### Searching crystals of space group R3m for a chosen elastic constant C13

An elastic constant C13 of 36 GPa, within 1 GPa, is wanted from one of 13 crystals of space group R3m. Calculations with PET-MAD-S 1.6+D3(BJ) in UPET 0.3.1 test the candidates one after another. Earlier calculations give the mean nearest-neighbour distance of each candidate:

| candidate | mean nearest-neighbour distance (Å) |
|---|---|
| ZnPbSe2 | 2.576 |
| MoSeS | 2.447 |
| AlBiTeSe2 | 2.761 |
| InBiTeSe2 | 2.872 |
| In6BAs7 | 2.507 |
| SnPbAsP | 2.586 |
| Al2SbAs | 2.511 |
| ZnTe | 2.627 |
| BeCdSeS | 2.229 |
| Cd2TeSe | 2.690 |
| Ga5SbAs4 | 2.456 |
| AlIn4As5 | 2.568 |
| Si6SnC7 | 1.890 |

A guide for crystals of space group R3m: when the mean nearest-neighbour distance is larger, the elastic constant C13 is mostly lower. Earlier results show this.

Cd2TeSe is tried first. Its elastic constant C13 is 31 GPa. The value is too low. Next comes ZnTe, whose mean nearest-neighbour distance is smaller, at 2.627 Å. It gives 27 GPa. The result for ZnTe moved away from the target, against the rule of thumb. So mean nearest-neighbour distance is not all that counts. The search goes on. Since the value is too low, the next candidate has a smaller mean nearest-neighbour distance. That is In6BAs7, with 2.507 Å. Its result is 36 GPa. This crystal fits. No further candidate is needed.